## Tuning the Young's modulus of NbP (I4_1md) by pressure

The target is a Young's modulus of 249 GPa for NbP (I4_1md), to within 2 GPa. The setting varied is pressure, and each run uses PET-OMAD-S in UPET. Calculations are available only at the following settings: 0, 3, 6 and 12 GPa.

The first run, at 6 GPa, gives 259 GPa. The result exceeds the target. To find the direction, a second run follows at 12 GPa and yields 282 GPa. Drawing a straight line through the two latest results puts the target near 3.4 GPa. At 3 GPa, the nearest setting, the result is 249 GPa. The search is complete after three runs, since the result lies within the tolerance.